On the biaxial strain in the (001) plane required for a given density of ZrSi2O6 (C222)

For ZrSi2O6 (C222), the biaxial strain in the (001) plane is sought at which the density comes to 2.71 g/cm³, within 0.01 g/cm³. Each run is a calculation with LDA in VASP. The set of settings at which calculations were possible is limited to -2.4, -1.2, 0, +1.2 and +2.4 %.

The search begins at 0 %, where the value obtained is 2.66 g/cm³. At this stage the result is too low. It is known that stretching a crystal usually lowers its density, and the search therefore moves to -1.2 %. This setting gives 2.68 g/cm³. On a linear estimate from the last two points, the target should be reached at roughly -3.0 %. At -2.4 %, the nearest setting available, the calculation gives 2.71 g/cm³. Since this agrees with the target of 2.71 g/cm³ to within the tolerance, the search concludes after three runs.